**Matching a wanted heat capacity at 300 K among crystals that contain rhodium**

One by one, 11 crystals that contain rhodium can be calculated with PBEsol in Quantum ESPRESSO 7.5. The question is which of them has a heat capacity at 300 K of 24.4 J/(K·mol of atoms), within 0.1 J/(K·mol of atoms).

We already have the mean atomic mass of each crystal, as listed here.

| candidate | mean atomic mass (u) |
|---|---|
| CuRh2Sn (Heusler) | 97.0 |
| Al3Rh (Cu3Au type) | 46.0 |
| InRh (CsCl type) | 108.9 |
| LiGa2Rh (Heusler) | 62.3 |
| LiRhO2 (R-3m) | 35.5 |
| Al2CuRh (P4/mmm) | 55.1 |
| HfRh3 (Cu3Au type) | 121.8 |
| BeRh (CsCl type) | 56.0 |
| Al3Rh2Ru (P-3m1) | 64.6 |
| Au3Rh (Cu3Au type) | 173.5 |
| LiAl2Rh (Heusler) | 41.0 |

Among crystals that contain rhodium, a higher mean atomic mass has mostly gone with a higher heat capacity at 300 K in earlier results, and the search uses this to pick candidates. We begin with BeRh. Its heat capacity at 300 K comes out as 21.2 J/(K·mol of atoms). The value falls short, which calls for a higher mean atomic mass. Next comes InRh, with 108.9 u, and it yields 24.9 J/(K·mol of atoms). A linear estimate from the last two results points to a mean atomic mass near 101.8 u. The closest remaining candidate is CuRh2Sn, with 97.0 u, and its result is 24.4 J/(K·mol of atoms). This is the crystal the search was looking for, found after three runs.